**Search over biaxial strain in the (001) plane for a given transverse speed of sound in B2AsN (P-4m2)**

The aim is to find the biaxial strain in the (001) plane at which the transverse speed of sound of B2AsN (P-4m2) comes to 5.93 km/s, within 0.01 km/s, using PBEsol calculations in Quantum ESPRESSO 7.5. The accessible settings are limited to -2, -1, 0, +1 and +2 %, and no intermediate values can be run.

The first run, at -2 %, gives 6.05 km/s.

With the first run at the end of the available range and its result too high, all remaining candidates lie on one side. 0 % is tried next and gives 5.99 km/s.

Drawing a straight line through the last two results points to about +2.0 %. At +2 %, the nearest setting available, the result is 5.84 km/s.

A straight line through the last two runs reaches the target at about +0.8 %. The nearest available setting is +1 %, which gives 5.93 km/s.

Here the result falls within the tolerance, which concludes the search.